**Identifying which of the crystals of three elements meets a set effective hole mass**

Calculations with PBEsol in VASP 6.6.1 were run on one candidate at a time to find which of 12 crystals of three elements had an effective hole mass of 0.7 mₑ, within 0.1 mₑ.

Values of band gap for each candidate, taken from earlier calculations, were as follows.

| candidate | band gap (eV) |
|---|---|
| KGdTe2 (R-3m) | 0.7 |
| LiAg3Cl4 (Pm-3m) | 0.9 |
| CsKH2 (P4/mmm) | 1.8 |
| Na3BN2 (P2_1/c) | 1.7 |
| LuNiP (half-Heusler) | 0.5 |
| CsAu2Br3 (Cmcm) | 1.3 |
| CaZn3O4 (I-42m) | 1.5 |
| YCuTe2 (I-42d) | 1.0 |
| NaSbN2 (R-3m) | 1.6 |
| CaTiO3 (R3m) | 2.3 |
| K3SbSe4 (R3c) | 1.3 |
| Tl2CO3 (C2/m) | 2.4 |

In earlier results for crystals of three elements, a larger effective hole mass was mostly found where the band gap was larger. This trend guided the search.

Starting with Na3BN2, the result was 3.2 mₑ. Since the last result exceeded the target, LuNiP was tried next, as its band gap of 0.5 eV was smaller. It gave 0.2 mₑ. The last two results, joined by a straight line, suggested a band gap of about 0.7 eV. The next run was therefore for KGdTe2, at 0.7 eV, and gave 0.3 mₑ. A straight line through the last two results put the target at a band gap of about 1.5 eV. Of the remaining candidates, CaZn3O4 came nearest, with 1.5 eV, and it gave 1.1 mₑ. A straight line through the last two results gave about 1.1 eV for the band gap at the target. The candidate left closest to this was YCuTe2, at 1.0 eV, and it gave 1.5 mₑ. Contrary to the rule of thumb, YCuTe2 moved the result away from the target. This showed that band gap alone did not decide the outcome, and the search went on. To bring the value down toward the target, LiAg3Cl4 was taken next for its smaller band gap of 0.9 eV. The result was 0.7 mₑ. This crystal was accepted as the one sought, which ended the search.